## Finding a crystal with a given band gap among crystals that contain gallium

The goal is a band gap of 2.08 eV, within 0.10 eV. The candidates are 10 crystals that contain gallium. We compute them one by one using HSE06 in VASP. The geometries were fixed in advance. They had been relaxed with r2SCAN. Before any run, we have the mean atomic mass of each candidate. It is listed below.

```
candidate          mean atomic mass (u)
Ga6Sb2AsP3 (P3m1)                 69.14
ScGa3N4 (Pm)                      38.77
Al2GaInP4 (R3m)                   45.30
AlGaAsP (R3m)                     50.65
Ga2Cu (P4/mmm)                    67.66
AlGa3P4 (R3m)                     45.01
Al2GaP3 (Imm2)                    36.10
AlGaIn2O6 (P-6m2)                 42.23
AlGa5As2P4 (Cm)                   54.11
GaInN2 (P3m1)                     53.14
```

We can lean on earlier results for crystals that contain gallium. In those, the band gap is mostly smaller where the mean atomic mass is higher. So we pick candidates with that in mind.

We start with Ga6Sb2AsP3. The result is 0.34 eV. The result is too low, so the next mean atomic mass should be lower. GaInN2 has 53.14 u. It gives 1.41 eV. Use the last two results for a linear estimate. It gives a mean atomic mass near 43.12 u. The best match left is AlGaIn2O6, at 42.23 u, which gives 3.57 eV. Fit a line through the two latest results. It suggests a mean atomic mass of roughly 49.76 u. Among the rest, AlGaAsP is closest with 50.65 u. That gives 2.12 eV. That is close enough to the target. This crystal is the one, and it took four runs to find.